# Dependence of the lattice parameter b of CdGeBr2O2 (Pmm2) on pressure

Target: a lattice parameter b of 3.6706 Å for CdGeBr2O2 (Pmm2), to within 0.0030 Å. Variable: pressure. Calculations: LDA, SIESTA. Calculations are available only at 0, 1.5, 3 and 6 GPa.

An initial calculation at 0 GPa gives 3.6998 Å. The result is too high. The next setting, 1.5 GPa, was taken on the side indicated by the fact that pressure usually shortens the lattice parameters. It gave 3.6809 Å.

A straight line through the last two results puts the target near 2.3 GPa. At 3 GPa, the nearest setting available, the value is 3.6639 Å. The search ends without a match. Settings 1.5 GPa and 3 GPa are neighbours and their results enclose 3.6706 Å, yet both fall outside the tolerance. Closest: 3 GPa, 3.6639 Å. Interpolated setting for the target: about 2.4 GPa.